At which biaxial strain in the (0001) plane does NiAs (NiAs type) have a mean nearest-neighbour distance of 2.432 Å? We accept a deviation of 0.002 Å. The calculations use PBE in CP2K. You can run the calculation at -3, -2, -1 and 0 %, but at no other setting.

The search starts at −1 %, with a result of 2.452 Å.

The value so far is too high. Since stretching a crystal usually moves its atoms apart, we move to −2 %. It gives 2.441 Å.

A straight line through the last two runs reaches the target at about −2.8 %. The nearest available setting is −3 %. It gives 2.431 Å.

We are close enough to 2.432 Å now, so we stop. In total we made three runs.